The question is which of 9 crystals of space group C222_1 reaches a band gap of 2.215 eV, with a tolerance of 0.090 eV. Candidates are calculated individually with PBEsol in VASP 6.6.1. Earlier calculations provide the volume per atom of all candidates. They are collected in the table below.

\begin{tabular}{lr}
\hline
candidate & volume per atom (Å³) \\
\hline
RbLaSi4 & 23.159 \\
BaTiO3 & 13.028 \\
CsCuCl3 & 25.749 \\
Al2GaP3 & 20.352 \\
Sc3TaO7 & 11.558 \\
BaCaSi4 & 22.993 \\
AlIn2Sb3 & 32.704 \\
In3As2P & 27.272 \\
LaGaSb2 & 26.810 \\
\hline
\end{tabular}

The candidates are crystals of space group C222_1. For such crystals of space group C222_1, earlier results link a larger volume per atom with a smaller band gap in most cases. The choice relies on this link. The search starts with RbLaSi4, which gives 0.000 eV. To bring the value up, Sc3TaO7 is calculated next, with a smaller volume per atom of 11.558 Å³. It yields 3.378 eV. On a linear estimate, the target corresponds to a volume per atom of about 15.552 Å³. Among the candidates not yet tried, BaTiO3 is closest with 13.028 Å³. Its result is 1.980 eV. No remaining candidate has a volume per atom between 11.558 Å³ and 13.028 Å³, which is where the results and the search rule place the wanted crystal. The search therefore ends without a match after three runs. Of the crystals computed, BaTiO3 came closest, with 1.980 eV.